Out of 9 crystals that contain zinc, I wanted one whose formation energy came to -0.366 eV/atom within 0.020 eV/atom. I ran PBEsol calculations in GPAW, one candidate after another.

The table below lists the mean nearest-neighbour distance of each candidate, taken from earlier calculations.

| candidate | structure | mean nearest-neighbour distance (Å) |
|---|---|---|
| ZnCu2GeTe4 | Ama2 | 2.5530 |
| ZnHgSnS4 | I-4 | 2.3715 |
| ZnAu2SiS4 | I-4 | 2.2598 |
| Na2Zn3GeAs4 | C222 | 2.6702 |
| ZnReS4 | P2/m | 2.2928 |
| ZnHg2Se3 | I-4m2 | 2.5576 |
| Mg3Zn2Hg3Se8 | Cmm2 | 2.5144 |
| ZnIn2S4 | I-4 | 2.3731 |
| ZnCo5O8 | F-43m | 1.9082 |

I relied on a trend seen in earlier results for crystals that contain zinc: a larger mean nearest-neighbour distance mostly came with a higher formation energy.

I started with ZnCo5O8, which gave -1.149 eV/atom. Since the value was too low, I went for Mg3Zn2Hg3Se8, with a larger mean nearest-neighbour distance of 2.5144 Å. It came out at -0.694 eV/atom. That was too low, so I took a crystal with a larger mean nearest-neighbour distance next: Na2Zn3GeAs4, with a mean nearest-neighbour distance of 2.6702 Å. It gave -0.186 eV/atom. The last two points, on a straight line, pointed to a mean nearest-neighbour distance of about 2.6150 Å. Among the remaining crystals, ZnHg2Se3 with 2.5576 Å was closest. It gave -0.361 eV/atom. Since that was close enough to -0.366 eV/atom, this crystal was the one sought.